The aim is to find the biaxial strain in the (001) plane at which Zn2CdO3 (Cm) has a density of 5.95 g/cm³, to within 0.01 g/cm³. Each run uses PBEsol in VASP 6.6.1. Calculations are available only at 0, +1.2, +2.4 and +3.6 %.

Run one is made at 0 % and gives 6.10 g/cm³. So far the result is too high. It is known that stretching a crystal usually lowers its density. The search therefore moves to +2.4 %, which gives 5.95 g/cm³. The target was 5.95 g/cm³. This result is within the tolerance, so no further run is needed.